We search 10 crystals of four elements for an effective hole mass of 0.489 mₑ, within 0.080 mₑ. Candidates are calculated one by one with PBEsol in the unnamed plane-wave code. Earlier calculations give the band gap of each candidate:

| candidate | structure | band gap (eV) |
|---|---|---|
| AlGaCu2Te4 | I-4 | 0.65 |
| ZrPbSeO2 | P4/mmm | 0.90 |
| LaBi2ClO4 | P4/mmm | 1.16 |
| Al4SbAsP2 | Pmm2 | 0.45 |
| Zr2HfSi3O12 | P2 | 4.79 |
| AlB3As2P2 | Fmm2 | 0.51 |
| PbSb2S3O3 | Cm | 1.71 |
| Mg4SiGeO8 | F-43m | 3.87 |
| Al2Ga2SbAs3 | Amm2 | 0.31 |
| Si3GeSn4O16 | Immm | 1.75 |

Among crystals of four elements, those with a larger band gap mostly have a larger effective hole mass, according to earlier results. The search follows this. We start with Al2Ga2SbAs3, which gives 0.114 mₑ. This lies below the target. We move to a larger band gap and pick ZrPbSeO2 (0.90 eV). It gives 0.169 mₑ. Since the value is too low, the next candidate has a larger band gap. That is Si3GeSn4O16, with 1.75 eV. Its result is 1.319 mₑ. Assuming a straight line through the last two results, the target lies at a band gap of about 1.14 eV. We pick LaBi2ClO4, whose band gap of 1.16 eV is closest, and get 0.987 mₑ. The search ends without a match. By the results so far and the search rule, the wanted crystal should have a band gap between 0.90 eV and 1.16 eV. No untried candidate lies in that range. The closest result was ZrPbSeO2's, at 0.169 mₑ.